A sequence of runs with GFN1-xTB in tblite is carried out to identify the biaxial strain in the (100) plane at which the volume per atom of Al3InP4 (Amm2) equals 23.0 Å³ within 0.1 Å³. The settings considered here are restricted to -2, -1, 0, +1 and +2 %.

The first run, at 0 %, yields 22.7 Å³. It is known that stretching a crystal usually gives it more volume. With the current value too low, the calculation was therefore repeated at +2 %, which yielded 23.3 Å³. From a straight line through the two most recent results, the target is expected at about +1.0 %. The run is made at +1 %, the nearest available setting, and gives 23.0 Å³. The result is therefore sufficiently close to the target of 23.0 Å³, and no further runs were needed.

In the table below, the runs are reproduced in the order in which they were made.

```
strain (%)  volume per atom (Å³)
0                           22.7
2                           23.3
1                           23.0
```